Among 11 crystals of space group P-4m2, which one has an elastic constant C11 of 305.5 GPa, to within 10.0 GPa? Candidates are calculated one after the other with MACE-MPA-0 in MACE 0.3.16. The following table gives the mean nearest-neighbour distance of each candidate, taken from previous calculations.

```
candidate    mean nearest-neighbour distance (Å)
MoSiC2                                    1.9220
MgZn2CdTe4                                2.7375
Fe2Co2Ni7Cu                               2.4899
LiMg2In2Pd3                               2.7970
Li2VSe2                                   2.5480
FeCo3Cu3W                                 2.5309
GaAlN2                                    1.9212
TiIr2Mo5                                  2.5374
TlCuSe2                                   2.5196
WSiC2                                     1.9251
NbSi3C4                                   1.9204
```

Previous calculations on crystals of space group P-4m2 show a tendency for the elastic constant C11 to be lower when the mean nearest-neighbour distance is larger. This tendency informs the choice of the next candidate. The first candidate is MgZn2CdTe4, whose elastic constant C11 comes out as 64.3 GPa. Since the result falls short of the target, the next candidate should have a smaller mean nearest-neighbour distance. WSiC2, at 1.9251 Å, is selected and yields 306.9 GPa. This crystal is therefore the one sought, and the search ends after two runs.